The task is to identify which of 10 crystals that contain arsenic has a maximum zone-centre phonon frequency without LO shift of 188.3 cm⁻¹ within 6.0 cm⁻¹. Candidates are calculated one after another with optB88-vdW, using CP2K 2026.2. The mean atomic mass of each candidate is already known and is listed in the following table.

| candidate | structure | mean atomic mass (u) |
|---|---|---|
| AlInAsP | R3m | 61.9 |
| ZnSnAs2 | P-4m2 | 83.5 |
| Ga2SbAs | P-4m2 | 84.0 |
| Al4As3P | P-43m | 45.5 |
| GaIn2Sb2As | P3m1 | 103.0 |
| ZnTlAsSe | R3m | 105.9 |
| ZnCdAsCl | P3m1 | 72.0 |
| InPbAsI2 | P-6m2 | 130.1 |
| CdHgAsCl | P3m1 | 105.8 |
| AuSnAs | C2 | 130.2 |

Candidates were chosen with reference to earlier results for crystals that contain arsenic, which show that a higher mean atomic mass mostly goes with a lower maximum zone-centre phonon frequency without LO shift.

For ZnCdAsCl, the first candidate, the maximum zone-centre phonon frequency without LO shift is calculated to be 244.3 cm⁻¹.

This result is too high, so a crystal with a higher mean atomic mass is taken next: GaIn2Sb2As, with a mean atomic mass of 103.0 u. It gives 206.1 cm⁻¹.

With the result above the target, CdHgAsCl is selected next for its higher mean atomic mass of 105.8 u. This yields 187.8 cm⁻¹.

This is within the tolerance of the target, 188.3 cm⁻¹, and this crystal is therefore identified as the one sought. The search ended after three runs.